Which of these 8 crystals of space group C2/m that contain sulfur has a bulk modulus of 37.7 GPa, within 0.5 GPa? We calculate the bulk modulus with r2SCAN+D3(BJ) in the unnamed code, one candidate at a time. From earlier calculations we already know the mean nearest-neighbour distance of every candidate. These values are collected in the following table.

```
candidate,mean nearest-neighbour distance (Å)
ZrHf2Se2S4,2.5676
ZrHf2Te2S4,2.6109
TiSn2Te2S4,2.5786
Hg3Sb2S2Cl8,2.5052
HfPtS4,2.4380
Hg3Bi2S2Cl8,2.5855
NbMoS4,2.4184
TiSn2Se2S4,2.5329
```

The search is guided by a trend seen in earlier results for crystals of space group C2/m that contain sulfur, where a larger mean nearest-neighbour distance mostly goes with a lower bulk modulus.

For TiSn2Se2S4, our first candidate, the calculation gives 34.7 GPa. The result is below the target, so the next candidate should have a smaller mean nearest-neighbour distance. We take Hg3Sb2S2Cl8, whose mean nearest-neighbour distance is 2.5052 Å, and get 25.3 GPa. This is a reminder that mean nearest-neighbour distance is only a guide. The result for Hg3Sb2S2Cl8 went the wrong way, and the search goes on. Since we are below the target, we move to a smaller mean nearest-neighbour distance. The candidate is NbMoS4 (2.4184 Å), and it gives 56.4 GPa. Too high. We therefore choose HfPtS4, with a larger mean nearest-neighbour distance of 2.4380 Å, and obtain 37.5 GPa. So this crystal fits the target within the tolerance, and we stop here.